For ReMoP2Cl2 (P-6m2), the aim is a lattice parameter c of 12.78 Å within 0.03 Å. The pressure is varied, and each setting is calculated with PBE+D3(BJ) in the unnamed code. The available settings for this search are 0, 1, 2, 3 and 4 GPa, so the answer has to be taken from these alone.

Starting at 0 GPa, we obtain 12.83 Å.

Because pressure usually shortens the lattice parameters, a result that is too high tells us which side of the range to try next. We therefore choose 1 GPa and obtain 12.69 Å.

The search ends without a setting inside the tolerance. The target of 12.78 Å falls between the results for 0 GPa and 1 GPa, which are adjacent among the available settings, yet both miss it. 0 GPa comes closest, with 12.83 Å. Interpolating linearly between the two gives an estimate of about 0.4 GPa.